**Search over pressure for a specified volume per atom of ZnSiN2 (R3m)**

We require the pressure that brings the volume per atom of ZnSiN2 (R3m) to 10.32 Å³ (tolerance 0.02 Å³). Runs were made with SIESTA at the PBEsol+D3 level. Only the settings 0, 3, 6 and 9 GPa are available for calculation.

At 3 GPa the result is 10.17 Å³. It is known that pressure lowers the volume per atom. As the present value is too low, the next run uses 0 GPa, which returns 10.33 Å³.

That is close enough to the target, and the search stops at this point. For exactly 10.32 Å³, interpolation between the runs gives a setting of about 0.19 GPa.